I wanted the thickness of a film with (111) faces at which NiSi2 (fluorite) has a mean nearest-neighbour distance of 2.339 Å, to within 0.001 Å. To find it, I ran PBE in VASP 6.6.1. I have 6.3, 9.4, 12.6 and 15.7 Å to choose from when setting up runs, and nothing in between.

The first run, at 12.6 Å, gives 2.336 Å. That is too low, and one run does not show which way to go, so I tried 9.4 Å. It gives 2.330 Å. That step went the wrong way, so I tried 15.7 Å, on the other side. It gives 2.339 Å. Done: 15.7 Å gives 2.339 Å, which is within tolerance, after three runs in total.

The table below lists every run from this page in the order they were done.

```
thickness (Å)	mean nearest-neighbour distance (Å)
12.6	2.336
9.4	2.330
15.7	2.339
```